This brief searches 12 films with (100) faces for one whose ionisation energy is 3.39 eV, to within 0.20 eV. Each candidate is calculated in turn with PBE+D3, using VASP. All geometries had been relaxed with PBEsol prior to the calculations reported here.

For each candidate, the band gap is already available from earlier calculations.

| candidate | crystal structure | film | band gap (eV) |
|---|---|---|---|
| Ga2O3(100) | C2/m | 17.9 Å | 2.244 |
| AlGaInN3(100) | P2_1 | 14.7 Å | 1.472 |
| K2Na3Cl5(100) | I4/mmm | 4.2 Å | 4.566 |
| Ba2CdAs2(100) | Cmc2_1 | 9.1 Å | 0.548 |
| Cd5TeSe2S2(100) | I-4m2 | 8.6 Å | 1.131 |
| Li2CdSiO4(100) | C2/m | 4.8 Å | 2.153 |
| AlGaInSb3(100) | Imm2 | 8.9 Å | 0.640 |
| Zn2NCl(100) | Pna2_1 | 9.1 Å | 1.869 |
| Al2O3(100) | C2/m | 17.2 Å | 4.310 |
| GeO2(100) | rutile | 8.9 Å | 2.238 |
| CdSO4(100) | Pmn2_1 | 9.8 Å | 2.996 |
| Ga5SbAs4(100) | Imm2 | 8.2 Å | 0.922 |

Within films with (100) faces, those with a larger band gap have mostly shown a higher ionisation energy in earlier results, and this guides the search.

For Al2O3(100), the first candidate, the calculated ionisation energy is 6.81 eV. This is too high, so a crystal with a smaller band gap is tried next: AlGaInN3(100), whose band gap is 1.472 eV. It gives 5.50 eV. To bring the value down, the search moves to a smaller band gap. With 0.640 eV, AlGaInSb3(100) is chosen, and it gives 4.59 eV. Since the value is too high, we turn to Ba2CdAs2(100), with a smaller band gap of 0.548 eV. The result is 3.41 eV. That matches the target of 3.39 eV, so this is the crystal that was sought.